## Selecting from crystals that contain ruthenium by volume per atom

Problem: which of the 12 crystals that contain ruthenium has a volume per atom of 13.6 Å³, to within 0.2 Å³? The volume per atom is calculated with WC in GPAW, one candidate at a time. The candidates are listed below with their mean atomic mass, which is known beforehand.

```
candidate         structure  mean atomic mass (u)
HfInIrRu              F-43m                 146.7
NiRu                 P4/mmm                  79.9
Co2RuMo              P4/mmm                  78.7
RuW                  P4/mmm                 142.5
ZrRu              CsCl type                  96.1
RuTeSe               Pmn2_1                 102.5
Al3PtRu2             P4/mmm                  79.7
Ru3W               P6_3/mmc                 121.8
HfAlIrRu              F-43m                 124.7
CoRu              CsCl type                  80.0
GaRu              CsCl type                  85.4
SrRuO3     cubic perovskite                  47.3
```

In earlier results for crystals that contain ruthenium, the mean atomic mass and volume per atom mostly rise together, a higher mean atomic mass going with a larger volume per atom. This shapes the choice.

Candidate 1 is Ru3W, with a volume per atom of 13.9 Å³.

Too high, so ZrRu is tried next, with its lower mean atomic mass of 96.1 u. Result: 16.9 Å³.

Contrary to the rule of thumb, ZrRu took the result further from the target. The mean atomic mass alone does not decide the matter, and we go on. Since the value exceeds the target, we choose a lower mean atomic mass: SrRuO3 (47.3 u), which gives 11.9 Å³.

Below target, so the next candidate has a higher mean atomic mass. This is Co2RuMo, at 78.7 u, giving 12.2 Å³.

Since the value falls short of the target, we choose a higher mean atomic mass: GaRu (85.4 u), which gives 13.5 Å³.

That matches the target within the tolerance, and the search is complete after five runs.